Out of 14 crystals of 5 elements, the goal is one with a formation energy of -2.2427 eV/atom, within 0.1000 eV/atom. Candidates are calculated one after another with PBE in GPAW.

For each candidate, the volume per atom is known from earlier work. The table lists them.

```
candidate       structure  volume per atom (Å³)
Ti2PdPtSiGe          Pmm2                  17.4
LaTlCdMoO6          F-43m                  14.3
BaTiSnPbO6             Pm                  13.9
KNaPt4Se3S3            Cm                  24.2
NaScAg2AsP           P321                  19.2
AlGaIn2SeS5            P1                  21.0
ZnCu4HgSi2Se8          C2                  22.7
Sc2Ta2AlGa3Si4         C2                  16.6
ZrTiSi2N4O2            P1                  14.8
Al3In3Bi3As2P          Cm                  30.6
ZrHfTiSiO8          I-4m2                  11.8
SrZrTiPbO6           Pmm2                  13.8
Ba2SrZrTi2O9         Cmmm                  13.5
ScZnCdCuS4            I-4                  22.1
```

A rule of thumb from earlier work on crystals of 5 elements: where the volume per atom is larger, the formation energy is mostly higher. This guides the choice here.

Starting with ZnCu4HgSi2Se8, the result is -0.3356 eV/atom. To bring the value down, the next candidate needs a smaller volume per atom. That is SrZrTiPbO6, with 13.8 Å³, which gives -2.7854 eV/atom. Fitting a straight line to the last two results gives a volume per atom of about 15.8 Å³. The remaining candidate closest to that is Sc2Ta2AlGa3Si4 (16.6 Å³), and it comes out at -0.2748 eV/atom. A straight line through the last two results puts the target at a volume per atom of about 14.4 Å³. Of the remaining candidates, LaTlCdMoO6 comes nearest (14.3 Å³), and it gives -1.8188 eV/atom. The result is above the target, so I moved to a crystal with a smaller volume per atom, namely BaTiSnPbO6 (13.9 Å³). That gives -2.2148 eV/atom. So this crystal is the one, found after five runs.